# Setting biaxial strain in the (11-20) plane for a target density in SiC (P6_3mc)

The question is at which biaxial strain in the (11-20) plane the density of SiC (P6_3mc) reaches 3.13 g/cm³, within 0.01 g/cm³. Calculations with r2SCAN in the unnamed plane-wave code answer it. Only the settings 0, +1, +2 and +3 % are available for runs.

The first run, at 0 %, gives 3.22 g/cm³. It is known that stretching a crystal usually lowers its density. The value reached so far is too high. The next run therefore uses +2 %. Its result is 3.11 g/cm³.

Between 0 % and +2 % the value passes the target. The setting +1 % is tried next. It yields 3.17 g/cm³. No available setting meets the target of 3.13 g/cm³. The two neighbouring settings +1 % and +2 % bracket it. Both results fall outside the tolerance. The nearest is +2 %, which gives 3.11 g/cm³. Linear interpolation puts the target near +1.7 %.